Tuning the mean nearest-neighbour distance of CoCu (C2/m) through the thickness of a film with (100) faces

Aim: find the thickness of a film with (100) faces at which CoCu (C2/m) has a mean nearest-neighbour distance of 2.4348 Å, within 0.0010 Å, using PBE in the unnamed plane-wave code. Calculations can be done at 4.1, 8.2, 12.3 and 16.4 Å and at no other settings.

A first run at 4.1 Å yields 2.4122 Å. The opening run took the outermost setting and fell short of the target. This leaves a single direction open. Moving to 8.2 Å gives 2.4312 Å. Still short of the target, the search goes further to 12.3 Å: 2.4355 Å. This meets the target of 2.4348 Å within tolerance, and no further runs are needed.